Finding the biaxial strain in the (010) plane that sets the mean nearest-neighbour distance of ZrHfO4 (P2_1)

The task is to find the biaxial strain in the (010) plane at which ZrHfO4 (P2_1) has a mean nearest-neighbour distance of 2.0954 Å, within 0.0004 Å. Each trial is a SevenNet-l3i5 calculation in SevenNet. Only the settings 0, +1.2, +2.4 and +3.6 % can be computed. Intermediate values are not available.

Starting at 0 %, the result is 2.0987 Å. The opening run, at an extreme setting, gave too high a value. That leaves settings on a single side. Next is +1.2 %, with a result of 2.0952 Å. This is within the tolerance, so the search stops here. If we interpolate between the calculated points, exactly 2.0954 Å corresponds to about +1.13 %.